Among 11 crystals of four elements, we seek one whose mean nearest-neighbour distance is 2.49 Å within 0.04 Å, calculating candidates one by one with PBEsol in VASP. The table below gives the mean atomic mass of each candidate, which is known in advance.

<table>
<tr><th>candidate</th><th>structure</th><th>mean atomic mass (u)</th></tr>
<tr><td>AlGaAuP3</td><td>P3m1</td><td>64</td></tr>
<tr><td>CuAgPdSn</td><td>F-43m</td><td>99</td></tr>
<tr><td>KLiMgTe2</td><td>I-4m2</td><td>65</td></tr>
<tr><td>Ga2InSbP2</td><td>I-4m2</td><td>73</td></tr>
<tr><td>Al4SbAsP2</td><td>R3m</td><td>46</td></tr>
<tr><td>Na5H7Se4O18</td><td>P-1</td><td>21</td></tr>
<tr><td>Ca2TiBiO6</td><td>Fm-3m</td><td>43</td></tr>
<tr><td>GaCuTeS</td><td>Pmm2</td><td>73</td></tr>
<tr><td>Zr3HfZn4O12</td><td>R3</td><td>45</td></tr>
<tr><td>CsRbGeI6</td><td>F-43m</td><td>117</td></tr>
<tr><td>Ti4Al2PC</td><td>P-3m1</td><td>36</td></tr>
</table>

Which candidate to try is decided with reference to crystals of four elements, for which earlier work shows that a higher mean atomic mass is mostly accompanied by a larger mean nearest-neighbour distance. The first candidate is AlGaAuP3, whose mean nearest-neighbour distance comes out at 2.35 Å. The next candidate, Ga2InSbP2, has a higher mean atomic mass, namely 73 u, since the last result was too low. Its value is 2.47 Å. The result agrees with the target of 2.49 Å to within the tolerance, so this crystal is the one required.